The biaxial strain in the (010) plane at which the volume per atom of MgPb2Se2S (Immm) reaches 25.055 Å³, within 0.070 Å³, is sought by calculations with PBEsol in VASP 6.6.1. No settings other than 0, +1, +2 and +3 % were considered in the runs.

The first calculation, at +2 %, results in 25.960 Å³. It is known that stretching a crystal usually gives it more volume. As the current value is too high, +1 % is run next and gives 25.519 Å³. Linear estimation from the last two results gives about -0.1 %. At 0 %, the nearest setting available, 25.081 Å³ is obtained. This is within the tolerance, and the search is ended.

The table below gives every run in the order performed.

```
strain (%),volume per atom (Å³)
2,25.960
1,25.519
0,25.081
```